# Finding the share of As replaced by Sb that gives Al2Ga4As3P3 (Cm) the lattice parameter c we want

So, for Al2Ga4As3P3 (Cm): which share of As replaced by Sb brings its lattice parameter c to 9.50 Å, to within 0.02 Å? We'll work it out with MACE-MPA-0, using MACE. The runs are limited to 0, 33.3, 66.7 and 100 %, with nothing in between.

The first run, at 66.7 %, gives 9.75 Å. The value is above the target, but one run doesn't tell us which way to move. At 33.3 % we get 9.63 Å. The last step helped but fell short. Going on to 0 %, we get 9.50 Å. That lands inside the tolerance around the target of 9.50 Å, so we stop.